# Selecting among crystals of space group R3m by effective electron mass

We look among 10 crystals of space group R3m for one with an effective electron mass of 0.7 mₑ, to within 0.1 mₑ. Each candidate is calculated separately with WC in GPAW. Previous calculations provide the minimum direct gap for every candidate:

| candidate | minimum direct gap (eV) |
|---|---|
| NaGeNO | 0.45 |
| GaAlSb2 | 0.31 |
| GaAlAs2 | 0.78 |
| SrPH | 1.57 |
| GaBN2 | 3.00 |
| ZrSiC2 | 0.98 |
| Be3CdSe3S | 2.53 |
| SrAsH | 1.53 |
| NaCNO | 4.71 |
| Zn3CdSe3S | 1.07 |

Earlier results for crystals of space group R3m show that those with a larger minimum direct gap mostly have a larger effective electron mass. We use this to guide the choice of the next candidate.

First up is GaBN2, with a calculated effective electron mass of 0.4 mₑ. To bring the value up toward the target, we try a larger minimum direct gap. NaCNO, at 4.71 eV, gives 0.7 mₑ. This is close enough to the target, and the search among the candidates ends here after two runs.